This memo describes a search for the share of S replaced by Se at which CuS2 (Pnnm) has a density of 6.136 g/cm³, with a tolerance of 0.090 g/cm³. The calculations use PBE in VASP. Calculations are available only at the following settings: 0, 25, 50, 75 and 100 %.

The search begins at 75 %, which gives 5.703 g/cm³. Since the result falls short of the target and the direction is not yet known, a further run is made at 25 %, giving 4.758 g/cm³. Drawing a straight line through the two most recent results gives an estimate of about 98 %. At 100 %, the nearest setting available, the value is 6.121 g/cm³. The result agrees with the target of 6.136 g/cm³ within the tolerance, so no further runs are needed.